### Finding a target density among crystals that contain ruthenium

Among 12 crystals that contain ruthenium, the task is to find one with a density of 9.6 g/cm³, within 0.2 g/cm³. Candidates were run with SevenNet-l3i5 in SevenNet, one by one.

For each candidate the mean atomic mass is already known. It is listed here.

| candidate | structure | mean atomic mass (u) |
|---|---|---|
| TiAgRu2 | Heusler | 89.47 |
| Sr3CaSc2Ru2O12 | R3 | 39.35 |
| K4IrRuO6 | C2 | 45.47 |
| RuGeO4 | Cmmm | 39.62 |
| SrRuO3 | I4/mcm | 47.34 |
| KLaNbRuO6 | F-43m | 46.80 |
| CaRuSeO2 | P4/mmm | 50.42 |
| Sr2RuPbO6 | P4/mmm | 57.95 |
| FeRu2Si | Heusler | 71.52 |
| CoNiPtRu3 | P4mm | 102.65 |
| MnRu2Si | Heusler | 71.29 |
| HfRuPb2O6 | P4/mmm | 79.00 |

Earlier data on crystals that contain ruthenium point the way here. Those with a higher mean atomic mass mostly show a higher density. First in line is CaRuSeO2. Its density is 5.1 g/cm³. Since the value is too low, the next candidate should have a higher mean atomic mass. That is TiAgRu2, at 89.47 u, and it yields 9.7 g/cm³. That matches the target of 9.6 g/cm³, and the search ends with this crystal.